We searched for the biaxial strain in the (0001) plane that brought the maximum zone-centre phonon frequency without LO shift of Ge3N4 (P31c) to 885.8 cm⁻¹, within 0.8 cm⁻¹, using LDA calculations in the unnamed code. Runs could be carried out only at -0.5, 0, +0.5 and +1 %.

The search began with a run at 0 % and a result of 896.8 cm⁻¹. This came out too high, but one run alone did not show the direction, so a second run followed at +0.5 %, giving 891.1 cm⁻¹. Drawing a straight line through the last two results gave about +0.96 % for the target. The run at +1 %, the nearest possible setting, gave 885.6 cm⁻¹. This was close enough to the target, and we stopped the search at that point.